Objective: find the strain along [001] under uniaxial stress at which the mean nearest-neighbour distance of LiAl (Fd-3m) reaches 2.7388 Å within 0.0004 Å. Each run is a PET-OMAD-S calculation in UPET 0.3.1. Runs are available only at the following settings: 0, +1, +2 and +3 %.

Starting at 0 %, the result is 2.7358 Å.

Because stretching a crystal usually moves its atoms apart, and the value obtained so far is too low, the search moves to +1 %. This run gives 2.7387 Å.

The tolerance is met. No further runs are made.